Screening crystals that contain carbon for a wanted volume per atom

Among 8 crystals that contain carbon, one with a volume per atom of 16.50 Å³ (tolerance 0.30 Å³) is sought. Each candidate is calculated in turn with r2SCAN+D3(BJ) in VASP 6.6.1.

Already available for all candidates is the mean atomic mass:

```json
[
  {"candidate": "Si16C", "structure": "P1", "mean atomic mass (u)": 27.1},
  {"candidate": "PH12C6SN3", "structure": "R3m", "mean atomic mass (u)": 8.2},
  {"candidate": "CF4", "structure": "P1", "mean atomic mass (u)": 17.6},
  {"candidate": "H4C", "structure": "P1", "mean atomic mass (u)": 3.2},
  {"candidate": "HfMoC2", "structure": "P4/mmm", "mean atomic mass (u)": 74.6},
  {"candidate": "SiC", "structure": "wurtzite", "mean atomic mass (u)": 20.0},
  {"candidate": "BiC", "structure": "rock salt", "mean atomic mass (u)": 110.5},
  {"candidate": "Si8HC8", "structure": "Pm", "mean atomic mass (u)": 18.9}
]
```

Guide: for crystals that contain carbon, earlier results show a larger volume per atom mostly where the mean atomic mass is higher. The first run, for HfMoC2, gives 11.18 Å³. The result is too low. BiC, with the higher mean atomic mass of 110.5 u, follows and gives 16.46 Å³. This is the crystal sought. The search took two runs.